The task is to find the pressure that brings the lattice parameter c of TiSiO4 (P2/c) to 5.09 Å, within 0.01 Å. Each run uses SevenNet-l3i5 in SevenNet. Only the settings 0, 4, 8 and 16 GPa are available for this search.

The initial setting is 0 GPa, and the result is 5.16 Å. The current value is too high. It is known that pressure usually shortens the lattice parameters. This points the search to 8 GPa, and the run there gives 5.04 Å. A straight line through the two latest results meets the target near 4.7 GPa. The closest available setting is 4 GPa, which gives 5.10 Å. This result is close enough to 5.09 Å, and the search ends after three runs.